Selecting from crystals that contain yttrium by formation energy

This search goes through 13 crystals that contain yttrium, calculating the formation energy of each in turn with PBE+D3(BJ) in GPAW 26.7.0, until one reaches −1.024 eV/atom within 0.060 eV/atom. The mean nearest-neighbour distance of each candidate is known from earlier calculations, as listed below.

```
candidate   structure  mean nearest-neighbour distance (Å)
Y2C2IBr            Cm                                2.207
YScCl2           P2/m                                2.593
YTaIBr7            P1                                2.577
YTaCl8             P2                                2.389
Y5AsTe3Se3       P3m1                                2.874
YCuS2            Pnma                                2.381
YCBr             C2/m                                2.172
YSbI6              R3                                3.019
YBi2SbS6           Cm                                2.673
YTe3             Cmcm                                3.091
YAlO3            P3m1                                1.965
YTaBr7F            P1                                2.425
YScCl6             R3                                2.511
```

Guiding the choice is a trend from earlier results for crystals that contain yttrium: those with a larger mean nearest-neighbour distance mostly have a higher formation energy. The first candidate is YCBr, and its formation energy comes out as −1.280 eV/atom. That is too low, so a crystal with a larger mean nearest-neighbour distance is next: YCuS2, whose mean nearest-neighbour distance is 2.381 Å. It gives −1.450 eV/atom. The result for YCuS2 moved away from the target, against the rule of thumb, so mean nearest-neighbour distance is not all that counts. The search goes on. With the value too low, YScCl2 is tried next for its larger mean nearest-neighbour distance of 2.593 Å. Result: −1.547 eV/atom. Against expectation, YScCl2 lands further from the target. Clearly mean nearest-neighbour distance alone does not decide, and the search continues. Since the result falls short of the target, Y5AsTe3Se3 follows, with a larger mean nearest-neighbour distance of 2.874 Å, and yields −1.072 eV/atom. With a result matching −1.024 eV/atom, this crystal is the one looked for. It took four runs.